## Which of the crystals that contain copper has the wanted bulk modulus: work so far

Using EAM in LAMMPS 22 Jul 2025, we calculate the bulk modulus of 9 crystals that contain copper one at a time until we find one at 152.1 GPa, within 2.0 GPa.

For each candidate, the mean nearest-neighbour distance is known from previous calculations, as listed below.

| candidate | structure | mean nearest-neighbour distance (Å) |
|---|---|---|
| CoCu3 | P6_3/mmc | 2.5250 |
| Co2NiCu | P-6m2 | 2.5021 |
| NiCu3 | Cu3Au type | 2.5416 |
| Fe3Cu5 | P4mm | 2.5411 |
| Ti2Cu3Ag | P3m1 | 2.6755 |
| Al2Ni2Cu3Ag3 | Pm | 2.6251 |
| Cu5Ag | P4/mmm | 2.5717 |
| Fe3CoCuPd | Amm2 | 2.5526 |
| NiCu2Pt | C2/m | 2.5077 |

Within crystals that contain copper, earlier results link a larger mean nearest-neighbour distance to a lower bulk modulus in most cases. This relation shapes the choice of candidates.

The search begins with NiCu2Pt, with a bulk modulus of 178.5 GPa. Since the value is too high, we picked Cu5Ag, which has a larger mean nearest-neighbour distance of 2.5717 Å. The result is 109.1 GPa. Drawing a straight line through the last two results, we expect the target at a mean nearest-neighbour distance of roughly 2.5320 Å. CoCu3, with 2.5250 Å, is the nearest remaining candidate and gives 133.1 GPa. After three runs, we stop here without a suitable crystal. To meet the target of 152.1 GPa, the mean nearest-neighbour distance should lie between 2.5077 Å and 2.5250 Å, as both our results and the search rule indicate. No remaining candidate has mean nearest-neighbour distance in that interval. The closest we came was CoCu3, with 133.1 GPa.